Among 10 crystals of space group Pm-3m, which has a longitudinal speed of sound of 9.4 km/s, within 0.2 km/s? We calculate the longitudinal speed of sound for one candidate after another with PBE in GPAW.

Earlier calculations give the following values of mean nearest-neighbour distance for the candidates.

| candidate | mean nearest-neighbour distance (Å) |
|---|---|
| Sc3GaGe | 2.72 |
| Na4Br3Cl | 2.98 |
| Na4BrF3 | 2.61 |
| Sc3AlSi | 2.69 |
| Li4Br3Cl | 2.71 |
| Ge3PbSe4 | 2.91 |
| Sc3AlGe | 2.72 |
| SrB6 | 1.90 |
| Sc3AlC | 2.44 |
| CeB6 | 1.83 |

The choice is guided by a trend seen in earlier results for crystals of space group Pm-3m: a larger mean nearest-neighbour distance mostly comes with a lower longitudinal speed of sound. We begin with Sc3AlGe and obtain 6.0 km/s. The result is below target, so a smaller mean nearest-neighbour distance is called for. SrB6 has 1.90 Å and comes out at 9.3 km/s. The condition is satisfied, and the search is complete after two runs.